The target is a shear modulus of 262.3 GPa ± 3.0 GPa for TiB2 (P6/mmm). The share of Ti replaced by Ta is varied, and each setting is evaluated with PBEsol in VASP. Of all conceivable settings, runs are possible only at 0, 33.3, 66.7 and 100 %.

Starting at 100 % gave 211.8 GPa. A value that was too low was obtained with the first run, which used an extreme setting. Settings on one side only are left to be tried. 66.7 % was run next and yielded 246.6 GPa. This moved towards the target without reaching it. Continuing in the same direction, 0 % gave 269.6 GPa. A linear estimate from the last two results places the target near 21 %. The closest available setting is 33.3 %, which gave 260.4 GPa. This lies within the tolerance, and the search was completed.